Which of 16 crystals that contain silicon has a formation energy of -2.3713 eV/atom, within 0.1000 eV/atom? The formation energy is calculated with LDA in VASP 6.6.1, one candidate at a time. The mean nearest-neighbour distance of each candidate is known from earlier calculations, as listed below.

| candidate | structure | mean nearest-neighbour distance (Å) |
|---|---|---|
| SiGe3O8 | Immm | 1.819 |
| Si3N4 | P6_3/m | 1.728 |
| Zn4Si3GeSb8 | P-4 | 2.586 |
| ZrSiGe2O6 | P4/mmm | 1.983 |
| W2SiGe | Cmmm | 2.534 |
| Si4GePbN8 | R3m | 1.873 |
| Ca4SiIBr3 | P-43m | 2.908 |
| PdSiC | half-Heusler | 2.320 |
| GaSi | I-4m2 | 2.560 |
| Si2GeSnO8 | Pmmm | 1.814 |
| ZrTiTa2Si4 | Pmm2 | 2.598 |
| SiGePb | Cm | 2.485 |
| HfSi | Cmmm | 2.701 |
| YNbSi2O8 | I-4 | 1.732 |
| Ni4SiGe3 | Pmn2_1 | 2.290 |
| TaNbSi | P3m1 | 2.528 |

Among crystals that contain silicon, earlier results show that a larger mean nearest-neighbour distance mostly goes with a higher formation energy, and the choice follows this. A first calculation, for YNbSi2O8, returns -3.3160 eV/atom. Too low. Turning to a larger mean nearest-neighbour distance, the next candidate is ZrSiGe2O6 (1.983 Å), which gives -2.2100 eV/atom. Drawing a straight line through the last two points suggests a mean nearest-neighbour distance of roughly 1.946 Å, so Si4GePbN8 (1.873 Å) is next. It gives -0.6408 eV/atom. Contrary to the rule of thumb, Si4GePbN8 takes the result away from the target, showing that mean nearest-neighbour distance is not the whole story. Searching continues. With the value too high, Si2GeSnO8 is tried next for its smaller mean nearest-neighbour distance of 1.814 Å. Result: -2.5047 eV/atom. That is too low, so a crystal with a larger mean nearest-neighbour distance is next: SiGe3O8, whose mean nearest-neighbour distance is 1.819 Å. It gives -2.3464 eV/atom. That matches the target of -2.3713 eV/atom, so this is the crystal the search was looking for. Total: five runs.